A lattice parameter c of 14.1470 Å, within 0.0300 Å, was sought for Au5Sn (R32) by varying the pressure. All runs were performed with rev-vdW-DF2 in VASP 6.6.1. The settings available for the runs are limited to 0, 5, 10, 15 and 20 GPa.

The search was begun at 0 GPa, where 14.5515 Å was obtained. Because pressure usually shortens the lattice parameters, a value that is too high indicates on which side the next setting should lie. Accordingly, 10 GPa was tried, with a result of 14.2481 Å.

A straight line through the last two runs reaches the target at about 13.3 GPa. The nearest available setting, 15 GPa, gave 14.1306 Å. The value agrees with the target of 14.1470 Å within the tolerance, and the search was therefore stopped after three runs.